The objective is to find, among 10 crystals of three elements, a crystal whose volume per atom is 15.7 Å³ within 1.0 Å³. Each candidate is calculated separately with PBE in CP2K.

The mean atomic mass of each candidate is already known and is listed below.

| candidate | mean atomic mass (u) |
|---|---|
| Nb4P2O (P-6m2) | 64.2 |
| CoPtSi2 (P2_1) | 77.5 |
| HfTiC2 (R-3m) | 62.6 |
| BaCa2Sb2 (Cmc2_1) | 92.2 |
| MoTe2Se9 (Cmmm) | 88.5 |
| TiPtSi4 (R-3m) | 59.2 |
| LiSn2As2 (R-3m) | 78.8 |
| Hf5Ti5Nb2 (Pc) | 109.8 |
| ZrSiO4 (R-3m) | 30.6 |
| LuAl3C3 (P6_3/mmc) | 41.7 |

Among crystals of three elements, a higher mean atomic mass has in earlier results mostly gone with a larger volume per atom. The choice of candidates is guided accordingly.

The first candidate is HfTiC2, whose volume per atom comes out as 11.3 Å³. The result lies below the target, so LiSn2As2 is taken next because of its higher mean atomic mass of 78.8 u. It gives 24.6 Å³. The linear estimate based on the last two results corresponds to a mean atomic mass of approximately 68.0 u. The next candidate is therefore Nb4P2O, with 64.2 u, which gives 16.0 Å³. This crystal matches the target of 15.7 Å³ within the tolerance. The search ends after three runs.